At which pressure does the lattice parameter a of Ni2SiGe (P2_1/m) come to 5.1607 Å, within 0.0030 Å? This was determined from PBEsol calculations in VASP 6.6.1. Runs can only be performed at the following settings: 0, 2.5, 5 and 7.5 GPa.

The initial run was done at 0 GPa and yields 5.1810 Å. The value so far is too high. Since pressure usually shortens the lattice parameters, the next run uses 5 GPa, which gives 5.1396 Å. From a straight line through the two most recent results, the target should be met near 2.5 GPa. The run was made at 2.5 GPa, the nearest possible setting, giving 5.1594 Å. The result is close enough to the target of 5.1607 Å, and three runs were needed in total.